The goal is an electron affinity of 5.7 eV, within 0.1 eV, among 13 films with (001) faces that contain sulfur. We calculate candidates one by one with PBE in GPAW.

Earlier calculations give the band gap for every candidate, as the following table shows.

| candidate | crystal structure | film | band gap (eV) |
|---|---|---|---|
| MoSBr(001) | F-43m | 15.1 Å | 0.5 |
| WSBr(001) | F-43m | 15.1 Å | 0.6 |
| Si5S2O8(001) | – | 9 Å, S at the surface | 2.9 |
| Hf5S2O8(001) | – | 13 Å, S at the surface | 2.7 |
| AlGaS3(001) | C2/m | 13.8 Å | 1.4 |
| TiS2(001) | Fd-3m | 9.8 Å | 0.2 |
| BaSrS2(001) | – | 12 Å, Ba at the surface | 2.2 |
| Co2SbAsS2(001) | P2_1 | 11.5 Å | 0.2 |
| Na2SO4(001) | Fddd | 12.5 Å | 4.7 |
| BaZrS3(001) | Pnma | 7.0 Å | 1.7 |
| Zr3Ti3S4O8(001) | – | 8 Å, S at the surface | 1.5 |
| TiCu4S4(001) | I-42m | 16.0 Å | 1.0 |
| BiS2(001) | C2/m | 22.0 Å | 1.2 |

Among films with (001) faces that contain sulfur, a larger band gap mostly goes with a smaller electron affinity, according to earlier results. This guides which candidate we try.

For MoSBr(001), the first candidate, we get 4.4 eV. Too low, so we pick TiS2(001), with a smaller band gap of 0.2 eV, and get 5.7 eV. This is the crystal we look for, and no further candidates are needed.